Calculations with VASP at the PBE level were used to find the biaxial strain in the (001) plane for which the density of HfO2 (P4_2/nmc) lies within 0.030 g/cm³ of 10.312 g/cm³. I could run the calculations only at the following settings: -1, 0, +1 and +2 %.

My first calculation was made at 0 % and gave 10.381 g/cm³. The last result was too high, and because stretching a crystal usually lowers its density, the following run used +2 %. It returned 10.050 g/cm³. Since the target falls between the values at 0 % and +2 %, the next run was at +1 %, between the two. The result was 10.215 g/cm³. The search ended without a match. The target of 10.312 g/cm³ falls between the results for the neighbouring settings 0 % and +1 %, but both lie outside the tolerance. I report 0 % as the closest, at 10.381 g/cm³, and linear interpolation places the target near +0.4 %.